# A search among crystals of four elements for a given effective hole mass

The goal was to identify which of 11 crystals of four elements has an effective hole mass of 0.21 mₑ to within 0.05 mₑ. For this purpose, the effective hole mass was calculated with PBEsol in GPAW with local orbitals, one candidate after another. The crystal structures used in these calculations had been relaxed beforehand with PBE. The following table gives, for each candidate, the minimum direct gap known from earlier calculations.

\begin{tabular}{lr}
\hline
candidate & minimum direct gap (eV) \\
\hline
Sc2BeP2Se (P-6m2) & 1.25 \\
BeCdSi2P4 (I-4) & 1.42 \\
Ge2CSO (Cc) & 1.62 \\
Sc2BeP2S (P-6m2) & 1.05 \\
AlGa6As5P2 (Cm) & 0.68 \\
KAs4IO6 (P6/mmm) & 2.69 \\
SiGeSn2O8 (Cmmm) & 0.80 \\
AlGaInP3 (P3m1) & 0.95 \\
TiGe2SnO6 (R3m) & 1.71 \\
ScNbPb2O6 (Amm2) & 2.70 \\
Sc2BeP2Te (P-6m2) & 1.26 \\
\hline
\end{tabular}

The choice of candidates was guided by earlier results for crystals of four elements, in which a larger minimum direct gap mostly goes together with a larger effective hole mass. The initial calculation, for Sc2BeP2S, gives 0.38 mₑ. As the value lies above the target, the search continued with AlGaInP3, which has a smaller minimum direct gap of 0.95 eV and gives 0.23 mₑ. Its value matches the target of 0.21 mₑ within the tolerance, so this is the crystal that was sought.